## Candidates from crystals that contain mercury for a required minimum direct gap

Candidates: 9 crystals that contain mercury. Wanted: a minimum direct gap of 0.87 eV, allowing 0.04 eV. Each is calculated in turn with revPBE in FLEUR MaX-R8.1. Structures were relaxed beforehand with PBEsol. The mean atomic mass of each candidate is already known:

```json
[
  {"candidate": "Hg2SnPb2S5", "structure": "R3m", "mean atomic mass (u)": 109.5},
  {"candidate": "HgPb2Te2S", "structure": "P3m1", "mean atomic mass (u)": 150.4},
  {"candidate": "Cd3HgTe4", "structure": "Cm", "mean atomic mass (u)": 131.0},
  {"candidate": "MgHgS2", "structure": "P-4m2", "mean atomic mass (u)": 72.3},
  {"candidate": "Cd3HgSe4", "structure": "Cm", "mean atomic mass (u)": 106.7},
  {"candidate": "HgZnTe2", "structure": "P-4m2", "mean atomic mass (u)": 130.3},
  {"candidate": "HgH2", "structure": "rutile", "mean atomic mass (u)": 67.5},
  {"candidate": "Cd3HgS4", "structure": "Cm", "mean atomic mass (u)": 83.3},
  {"candidate": "Mg2HgTe2S", "structure": "P3m1", "mean atomic mass (u)": 89.4}
]
```

In earlier results for crystals that contain mercury, a smaller minimum direct gap was mostly found together with a higher mean atomic mass. This steers the choice. Started with HgZnTe2. Its minimum direct gap comes out at 0.23 eV. Result below target. Next candidate Hg2SnPb2S5, whose mean atomic mass of 109.5 u is lower. It gives 0.61 eV. A straight line through the last two results puts the target at a mean atomic mass of about 95.3 u. Nearest of those left is Mg2HgTe2S, at 89.4 u, and it gives 0.81 eV. From a linear estimate the target should lie at a mean atomic mass of about 83.4 u. The nearest candidate still untried is Cd3HgS4, at 83.3 u, which gives 0.85 eV. Match found: this is the crystal that was looked for. Search closed.